Screening crystals that contain yttrium for a target band gap

The task is to find, among 10 crystals that contain yttrium, a crystal whose band gap is 0.87 eV to within 0.10 eV. Each candidate is calculated in turn with WC, using FLEUR. The crystal structures used here had been relaxed beforehand with PBEsol. The mean atomic mass of every candidate is known in advance and is given in the following table.

\begin{tabular}{lr}
\hline
candidate & mean atomic mass (u) \\
\hline
YCu5 (P6/mmm) & 67.8 \\
CaYAsS (P4/mmm) & 59.0 \\
Y3ScIn2N6 (Pmmm) & 52.1 \\
Y2MgGeO6 (P4/mmm) & 37.1 \\
YSc2Ga2N5 (R-3m) & 38.8 \\
LuYNi4Si4 (C2/m) & 61.1 \\
YBiTeSe (R3m) & 126.1 \\
YScO3 (P-3m1) & 36.4 \\
YNiSb (half-Heusler) & 89.8 \\
Lu2YBiO6 (P4/mmm) & 74.4 \\
\hline
\end{tabular}

Among crystals that contain yttrium, earlier results show that the band gap is mostly smaller when the mean atomic mass is higher, which gives us a sensible order in which to test the candidates.

1. As a first candidate we take LuYNi4Si4, which gives 0.00 eV.
2. Because the value is below the target, we look for a lower mean atomic mass and take YSc2Ga2N5 (38.8 u). Its result is 0.91 eV.

This is the crystal we wanted, found after two runs.